**Locating a crystal with a given density among crystals that contain oxygen**

We have 9 crystals that contain oxygen and want one with a density of 5.93 g/cm³, give or take 0.20 g/cm³. The density is obtained from PBEsol+U calculations in Quantum ESPRESSO, for one candidate after another. For each candidate the mean atomic mass is known in advance, as shown in the following table.

| candidate | structure | mean atomic mass (u) |
|---|---|---|
| MgZn2O3 | P-3m1 | 33.8 |
| ScAuO2 | R-3m | 68.5 |
| Ba2HfPbO6 | P4/mmm | 75.6 |
| MgZnO2 | P-4m2 | 30.4 |
| ZnO | rock salt | 40.7 |
| MgTiO3 | R3m | 24.0 |
| MgHfTiPbO6 | F-43m | 55.4 |
| Ba2TiSnO6 | Fm-3m | 53.7 |
| ZrO2 | P4_2/nmc | 41.1 |

For crystals that contain oxygen, previous results suggest that the density is mostly higher where the mean atomic mass is higher. The choice is guided by this.

For the first candidate, ZnO, the calculation gives 6.93 g/cm³. Too high. The next candidate, MgZnO2, has a lower mean atomic mass (30.4 u) and gives 4.24 g/cm³. Fitting a straight line to the last two results gives a mean atomic mass of about 36.9 u for the target. The best match left is MgZn2O3, with 33.8 u, and it gives 5.84 g/cm³. So this crystal is the answer, matching 5.93 g/cm³ closely enough.